We look for the share of Zn replaced by Cd at which ZnS (zinc blende) has a shear modulus of 24 GPa, within 1 GPa, and run PET-OMAD-S calculations in UPET 0.3.1 to find it. The data set contains runs at 0, 25, 50, 75 and 100 % only.

The search begins at 0 %, which gives 33 GPa. A value that is too high at the outermost setting leaves only one direction open. The search therefore tries 50 % next and obtains 24 GPa. With this result inside the tolerance, the search is complete.